This section determines the biaxial strain in the (010) plane that brings the volume per atom of Sc4AlInFe2 (Pmmm) to 17.879 Å³, to within 0.050 Å³, using MACE-MPA-0 as implemented in MACE 0.3.16. Calculations are available only at the settings -2.4, -1.2, 0, +1.2 and +2.4 %.

A first calculation at 0 % gives a value of 18.145 Å³. It is established that stretching a crystal usually gives it more volume. Since the value so far is too high, the search moved to -2.4 %, where the calculation gave 17.654 Å³. From the last two runs, a linear estimate puts the target at roughly -1.3 %. At -1.2 %, the nearest setting available, the result is 17.888 Å³. This meets the target of 17.879 Å³ within the tolerance, and the search concludes after three runs.